For ZrHf2TiN4 (C2/m), the biaxial strain in the (100) plane is varied until the density comes to 9.99 g/cm³ within 0.03 g/cm³. Runs use UPET with PET-MAD-S 1.6. The available settings are -3, -1.5, 0, +1.5 and +3 %. Runs at other settings are not possible.

The search starts at 0 % with a result of 10.14 g/cm³. The current value is too high. Since stretching a crystal usually lowers its density, the next run uses +3 %, which gives 9.80 g/cm³. From a straight line through the last two results, the target lies near +1.3 %. At +1.5 %, the closest available setting, the result is 9.97 g/cm³. Result at +1.5 %: 9.97 g/cm³. This meets the target, and the search ends after three runs.

Each run from this workflow appears below, in the sequence in which it was made.

```
strain (%),density (g/cm³)
0,10.14
3,9.80
1.5,9.97
```